Candidates: 11 crystals of space group Pm. Target minimum direct gap: 4.66 eV, within 0.10 eV. Method: HSE06@PBE in GPAW, one candidate at a time. Structure relaxation used a different method: PBEsol. Each candidate's mean atomic mass is listed below. No calculation is needed for it.

| candidate | mean atomic mass (u) |
|---|---|
| LiNbAlSbO6 | 34.5 |
| Zn3CdO4 | 46.6 |
| Al2Ga2PN3 | 33.3 |
| Cd2SeSO6 | 43.2 |
| Si5GeN8 | 23.2 |
| Cs2S3N2O3 | 43.8 |
| CsNaH2O2 | 31.7 |
| Mg4ZnCdAs4 | 57.5 |
| MgCd3O4 | 53.2 |
| Mg3Zn5Se4S4 | 52.7 |
| Mg3CdHgSe4S | 73.4 |

For crystals of space group Pm, mean atomic mass and minimum direct gap tend to move in opposite directions. Earlier results show a higher mean atomic mass mostly paired with a smaller minimum direct gap. This steers the choice.

The search starts with Mg3Zn5Se4S4. The result is 2.93 eV. This undershoots. The search turns to LiNbAlSbO6, whose mean atomic mass is lower at 34.5 u. The result is 4.61 eV. This is the crystal that was looked for. The search took two runs.